The lattice parameter a of TaNbAl6 (C2/m) is to reach 9.348 Å, within 0.008 Å, by a suitable choice of pressure. Calculations with PBEsol in Quantum ESPRESSO find it. Only the settings 0, 2, 4 and 8 GPa can be used for runs.

We begin at 2 GPa and obtain 9.302 Å. The value is too low. We know that pressure usually shortens the lattice parameters, so 0 GPa is the setting to try, and it yields 9.350 Å.

The result meets the target 9.348 Å within the tolerance, so no further run is needed. Between the runs, an interpolation puts exactly 9.348 Å at about 0.08 GPa.